The question is which of 14 crystals of space group P4/mmm that contain oxygen has a density of 4.87 g/cm³, within 0.10 g/cm³. The density is calculated for one candidate at a time with PBE in SIESTA. Each candidate's mean atomic mass, known beforehand, appears in the table below.

```
candidate,mean atomic mass (u)
LiCoO2,24.47
TiSnPb2O6,67.70
NbPb2BiO6,81.23
Ba3HfPb2O9,76.59
BaTi2PbO6,53.63
CaCdO2,46.12
TaNbO4F2,46.98
Re2MoO9,51.03
NaPbO2,65.55
RbLiTa2O6,55.03
Ba2ZrSnO6,58.06
ZrGe2SnO6,45.12
CaZr2PbO6,52.57
WMoO6,46.97
```

For crystals of space group P4/mmm that contain oxygen, earlier results point to a link: a higher mean atomic mass usually comes with a higher density. The search uses this as a guide.

The first candidate is Re2MoO9, with a density of 6.19 g/cm³.

The value lies above the target, so the search turns to a lower mean atomic mass and takes ZrGe2SnO6, at 45.12 u. This gives 5.39 g/cm³.

This is too high, so a crystal with a lower mean atomic mass is next: LiCoO2, with 24.47 u. It gives 4.93 g/cm³.

Its value matches the target of 4.87 g/cm³ within the tolerance, so the search ends here.